### Finding the right biaxial strain in the (11-20) plane for a target volume per atom of Hf2S (P6_3/mmc)

For Hf2S (P6_3/mmc), which biaxial strain in the (11-20) plane brings the volume per atom to 19.292 Å³, give or take 0.030 Å³? We find out by running PET-MAD-S 1.6 in UPET. Keep in mind that the runs are limited to -0.75, 0, +0.75 and +1.5 %.

Starting at 0 %, we obtain 19.430 Å³. We are too high at the moment. Recall that stretching a crystal usually gives it more volume. Following that, we try -0.75 % next, which gives 19.276 Å³. This is within the tolerance, and no further runs are needed. If we interpolate between the runs, the value hits 19.292 Å³ exactly at roughly -0.672 %.